Which of 9 crystals of space group P4/mmm has a static permittivity of 52, within 1? We calculate the static permittivity one candidate at a time with r2SCAN in the unnamed plane-wave code.

We start from the band gap of the candidates, as found in earlier calculations.

```
candidate	band gap (eV)
ScInN2	1.01
HfSnO4	1.44
Sr2TeS	2.38
ZrHfO4	3.85
K2ICl	4.90
GaAlN2	1.75
K2HF	4.50
RbKCl2	5.62
Cs2BrCl	5.43
```

Among crystals of space group P4/mmm, a larger band gap has mostly gone with a lower static permittivity in earlier results. We use this to pick candidates.

HfSnO4 comes first, and its static permittivity is 27.

The result is below the target. Next is ScInN2, with a smaller band gap of 1.01 eV, giving 52.

This crystal fits the search, and no further candidates need to be checked.